**Locating the thickness of a film with (11-20) faces at which Zn2CdHgS4 (P3m1) reaches the wanted ionisation energy**

This search fixes the thickness of a film with (11-20) faces for which Zn2CdHgS4 (P3m1) reaches an ionisation energy of 6.45 eV, give or take 0.02 eV. Calculations: HSE06@PBE, GPAW 26.7.0. Before these calculations, another method, PBEsol, relaxes the crystal structures. The setup allows runs at 3.9, 5.9, 7.9 and 9.8 Å and at no other settings.

Starting point 7.9 Å. Result: 6.64 eV. Too high so far, and the direction is unclear from a single run. We add a run at 9.8 Å: 6.46 eV. This is within the tolerance, so the search stops here.